**Screening crystals that contain copper for effective hole mass**

Among 9 crystals that contain copper, one with an effective hole mass of 0.356 mₑ within 0.020 mₑ is sought. Candidates are calculated one after another using r2SCAN in the unnamed plane-wave code.

Earlier calculations give the band gap of each candidate, as listed in the following table.

```
candidate      structure  band gap (eV)
LiCuS           P6_3/mmc          1.309
Cu2HgSiS4          I-42m          0.698
Cu2GePbS4            I-4          0.830
Ga2CuAuS4            I-4          0.811
CuAg2SeC3S2N3         Cm          2.254
CaCu2Se2           P-3m1          1.174
SrCu2S2           I4/mmm          1.358
YCuSO             P4/nmm          1.950
Ga2Cu2Te3S            C2          0.769
```

Earlier results for crystals that contain copper show that those with a larger band gap mostly have a larger effective hole mass. This trend guides the choice of candidates.

YCuSO is taken first and gives 0.890 mₑ.

The value lies above the target. The search therefore moves to CaCu2Se2, with a smaller band gap of 1.174 eV, and obtains 0.331 mₑ.

A straight line through the last two results places the target at a band gap of about 1.209 eV. Of the remaining candidates, LiCuS comes closest (1.309 eV) and gives 0.357 mₑ.

This crystal is therefore the one sought, and the search ends.